This search addresses the shear strain between [110] and [001] at which BP (zinc blende) attains a band gap of 1.032 eV (tolerance 0.020 eV), using FLEUR MaX-R8.1 at the PBEsol level. Structural relaxation was performed separately, using HSE06, before the properties were computed. The search was confined to the discrete settings 0, +1.5, +3 and +4.5 %.

The search is started at 0 %, where 1.121 eV is obtained. The value from the first run at an extreme setting was found to be too high, which left settings on one side only. +3 % was taken next and gave 0.939 eV. A straight line through the last two runs reaches the target at about +1.5 %. The nearest available setting, +1.5 %, gives 1.043 eV. The result falls within the tolerance, and the search was terminated at this point.